To find the biaxial strain in the (100) plane that brings the density of Co2RhRu (C2/m) to 10.36 g/cm³ within 0.02 g/cm³, runs with PBE in VASP are made at several settings. Runs could be performed at -1, 0, +1 and +2 % and at no other settings.

To begin with, a run at 0 % gives 10.67 g/cm³. Here the value was too high, and stretching a crystal usually lowers its density. The next setting chosen on that basis was +2 %, giving 10.35 g/cm³. The result falls within the tolerance, which concluded the search.